To find the biaxial strain in the (001) plane at which GaIn3TeSe3 (Pm) attains a mean nearest-neighbour distance of 2.5803 Å, within 0.0010 Å, we performed a series of r2SCAN+D3(BJ) calculations with VASP. Since runs are possible only at -2.25, -1.5, -0.75 and 0 %, the answer is restricted to these values.

An initial calculation at 0 % yields 2.5998 Å. It is known that stretching a crystal usually moves its atoms apart. As the current result was too high, this pointed to −0.75 % as the next setting, and the run there gave 2.5935 Å.

Drawing a straight line through the last two points suggests that the target is reached at roughly −2.32 %. At the nearest available setting, −2.25 %, the calculation yields 2.5804 Å. This value lies within the tolerance, so the search was complete after three runs.

The runs described above are summarized in the following table in the sequence in which they were made.

```
strain (%),mean nearest-neighbour distance (Å)
0,2.5998
-0.75,2.5935
-2.25,2.5804
```